Question: at what thickness of a hydrogen-capped film with (10-10) faces is the minimum direct gap of SiC (wurtzite) equal to 3.942 eV, within 0.020 eV? Method: HSE06 calculations with VASP 6.6.1. The structures used here come from an earlier relaxation with r2SCAN, a different method. Keep in mind that runs can be done at 8, 10.7, 13.3 and 16 Å and nowhere in between.

A first run at 10.7 Å gives 4.087 eV. We are too high, and a single run says nothing about the direction. So we also run at 13.3 Å, which gives 3.997 eV. The result moved toward the target but did not reach it. Going further, to 16 Å, gives 3.942 eV. This meets the target within the tolerance, and the search ends.